At which biaxial strain in the (100) plane does the mean nearest-neighbour distance of HfTiPb2O6 (Pmm2) come to 2.0221 Å, within 0.0008 Å? This is answered by PET-MAD-S 1.6 calculations carried out in UPET 0.3.1. Calculations can be carried out only at -1.2, 0, +1.2 and +2.4 %.

A first run is made at 0 %, giving 2.0139 Å. It is known that stretching a crystal usually moves its atoms apart. With the current value too low, +1.2 % was therefore chosen next, and 2.0151 Å was obtained. Not far enough yet. The next run is made further on, at +2.4 %, and gives 2.0226 Å. The target of 2.0221 Å is thus met within the tolerance, and the search is concluded after three runs. From interpolation between the runs, about +2.32 % would give exactly 2.0221 Å.